The question was which of 14 crystals of three elements had a longitudinal speed of sound of 3.0 km/s, within 0.1 km/s. The longitudinal speed of sound was calculated for one candidate at a time with PET-OMat-S in UPET.

Earlier calculations had provided the mean nearest-neighbour distance for every candidate. These values are given in the following table.

```
candidate	structure	mean nearest-neighbour distance (Å)
LiVTe2	R-3m	2.830
LaVMo2	P2/m	2.613
Al3Ni2Ru	Cmmm	2.506
V2Ni9W	R3m	2.501
Ir2SiGe	P2_1/m	2.447
Ti2NiSi6	I4/mmm	2.452
NaInS2	I-42d	2.568
AlIn3Pd2	Cmmm	2.683
ZrTaN2	P-6m2	2.253
Ni3Cu3Ir2	P2/c	2.516
HfTi7Si8	Pm	2.496
Co5AuSn6	P-3m1	2.563
NiCuSn	I4/mmm	2.562
Co9Rh2Ir	P-62m	2.491
```

Earlier results for crystals of three elements showed that those with a larger mean nearest-neighbour distance mostly had a lower longitudinal speed of sound, and this guided the choice of candidates.

The calculation for Ti2NiSi6, the first candidate, gave 7.9 km/s. As the result lay above the target, LiVTe2 was taken next for its larger mean nearest-neighbour distance of 2.830 Å, and it gave 3.0 km/s. It was thus the crystal the search had aimed at, and no further candidates were examined.